**Which biaxial strain in the (10-10) plane gives GaN (wurtzite) the wanted density**

Which biaxial strain in the (10-10) plane puts the density of GaN (wurtzite) at 5.95 g/cm³, allowing 0.01 g/cm³ either way? Runs with PET-MAD-S 1.6 in UPET provide the answer. Runs were possible at a fixed set of values, namely 0, +1, +2 and +3 %.

The search begins at +3 %, which gives 5.86 g/cm³.

A known effect guides the next step: stretching a crystal usually lowers its density. The value so far is too low. So the search moves to +2 %. That run gives 5.95 g/cm³. That is within the tolerance, so the search ends here.